I tried to determine the biaxial strain in the (001) plane at which NbVO5 (Pm) reaches a band gap of 1.05 eV, allowing a deviation of 0.01 eV. All runs were done with PBE in CP2K. Before these calculations, I had relaxed the crystal structures with PBEsol. Runs were possible only at -0.8, 0, +0.8 and +1.6 %, so I had to choose from these values.

I began with a run at 0 %, which gave 0.94 eV. The value was below the target, but with only one run I did not know in which direction to change the setting. I therefore tried +0.8 % next and got 0.87 eV. From a linear estimate based on the last two runs, the target should be at about -1.26 %. I ran the closest available setting, -0.8 %, and got 1.05 eV. That is close enough to the target of 1.05 eV, and the search ended after three runs.